### The band gap of crystals of three elements: selection of a crystal with the wanted value

From 12 crystals of three elements, a crystal with a band gap of 2.7 eV, within 0.2 eV, is to be found. Candidates are calculated singly with HSE06 in VASP 6.6.1. The calculations were based on structures previously relaxed with r2SCAN.

Each candidate is listed below together with its known mean atomic mass.

| candidate | structure | mean atomic mass (u) |
|---|---|---|
| ZrZnO3 | R-3 | 40.92 |
| GeSn6C5 | P31m | 70.41 |
| Hg3Te2S | P3m1 | 148.17 |
| Mo3Si4Ge2 | C2 | 60.61 |
| HfCdO3 | R-3 | 67.78 |
| AlAuSe2 | R3m | 95.47 |
| YAgO2 | R-3m | 57.19 |
| Al3GaSb4 | Pm | 79.71 |
| AlGa3P4 | R3m | 45.01 |
| Cs2TeCl6 | Fm-3m | 67.35 |
| Mg3Cd2O5 | Immm | 37.77 |
| SrFeO2 | P4/mmm | 43.87 |

The choice is guided by a trend seen in earlier results for crystals of three elements: as the mean atomic mass rises, the band gap mostly falls.

First, Mo3Si4Ge2 is calculated. Its band gap is 0.5 eV. Too low. A lower mean atomic mass is chosen next, that of Mg3Cd2O5 (37.77 u), which yields 2.8 eV. With two runs made in total, this crystal is identified as the one sought.